Screening films with (10-10) faces by surface energy: a guide for beginners

Suppose we need a crystal with a surface energy of 0.6 J/m², within 0.1 J/m², and we have 8 films with (10-10) faces to choose from. The surface energy is calculated with MEAM in LAMMPS, one candidate at a time.

The mean nearest-neighbour distance of each candidate is already known from earlier calculations, and the table below lists it.

| candidate | crystal structure | film | mean nearest-neighbour distance (Å) |
|---|---|---|---|
| Y(10-10) | hcp | 9.3 Å | 3.58 |
| Ni(10-10) | hcp | 16.9 Å | 2.47 |
| FeCo8Ni3(10-10) | P-31m | 3.7 Å | 2.36 |
| NiPd(10-10) | P-3m1 | 4.6 Å | 2.48 |
| CoPt(10-10) | R-3m | 4.7 Å | 2.44 |
| Al3Ni2(10-10) | P-3m1 | 10.5 Å | 2.44 |
| NiCu(10-10) | R-3m | 5.0 Å | 2.46 |
| Al(10-10) | P6_3/mmc | 4.9 Å | 2.77 |

Earlier work on films with (10-10) faces shows a trend that helps here, since a larger mean nearest-neighbour distance tends to come with a lower surface energy. Following this trend, we can pick the next candidate more sensibly.

1. Our first choice is NiPd(10-10). Its surface energy turns out to be 1.3 J/m².
2. Since the result is too high, the next candidate should have a larger mean nearest-neighbour distance. Al(10-10), at 2.77 Å, gives 0.6 J/m².

So this is the crystal we were looking for, with a result close enough to 0.6 J/m². The search took two runs.